Here there are 12 crystals of space group Pmn2_1, and the goal is the one whose transverse speed of sound comes to 1.78 km/s, within 0.09 km/s. Each candidate is calculated separately with PET-MAD-S 1.6, using UPET 0.3.1. For every candidate the mean atomic mass is already known, and here it is:

```
candidate  mean atomic mass (u)
ZrPtGe2                  107.89
K3AuSi3Ge                 58.89
Li3BiO4                   36.72
TiNbO4                    34.13
TiPdSi2                   52.61
IrTeSe                   132.93
NbMoO4                    42.14
TiWO5                     44.53
CuAgPdSn                  99.14
OsBiP                    143.39
Ag3PSe4                   83.81
CdHgS2                    94.28
```

We lean on earlier results for crystals of space group Pmn2_1 here, which show that those with a higher mean atomic mass mostly have a lower transverse speed of sound.

First up is CuAgPdSn, which gives 1.54 km/s. Since that is too low, Ag3PSe4, with a lower mean atomic mass of 83.81 u, is next. Result: 1.51 km/s. Contrary to the rule of thumb, Ag3PSe4 ends up further from the target. Clearly more than the mean atomic mass matters, but the search continues. We're below the target, so we pick K3AuSi3Ge, whose mean atomic mass of 58.89 u is lower. That gives 1.77 km/s. That matches the target of 1.78 km/s, so this is the crystal the search was after.